**MgAl2O4 (spinel): setting the transverse speed of sound by share of Al replaced by Ga**

We want to know at what share of Al replaced by Ga the transverse speed of sound of MgAl2O4 (spinel) comes to 5.5 km/s, give or take 0.1 km/s. To find out, we run r2SCAN in VASP. Runs can only be done at the following settings: 0, 25, 50, 75 and 100 %.

The first setting is 100 %, which gives 4.1 km/s.

The first run used the setting at one end of the range, and its result was too low. That leaves only the settings on one side, so the next run uses 75 %, which gives 4.3 km/s.

We moved in the right direction but are not there yet. The next run, further on at 50 %, gives 4.7 km/s.

A straight line through the last two runs reaches the target at about 0 %. The nearest setting available is 0 %, which gives 5.5 km/s.

This is within the tolerance of the target, so the search stops here.